# Adjusting the thickness of a film with (100) faces to reach a target electron affinity in AlGa2N3 (Imm2)

I looked for the thickness of a film with (100) faces at which AlGa2N3 (Imm2) has an electron affinity of 3.793 eV, allowing 0.006 eV either way, using PBE+D3(BJ) in CP2K 2026.2. All structures had first been relaxed with r2SCAN, and the calculations were made on those. As it stands, we can compute results at 4.7, 6.3, 7.9 and 9.5 Å and at no other settings.

A first run at 9.5 Å gave a value of 3.729 eV. 7.9 Å was tried next, because the first run, made at the end of the range of settings, gave a value that was too low and left candidates on one side only. It gave 3.779 eV. This was a step in the right direction but not a sufficient one, so I went on to 6.3 Å. It gave 3.793 eV. As this is within the tolerance, no further runs were needed. The search took three runs in total.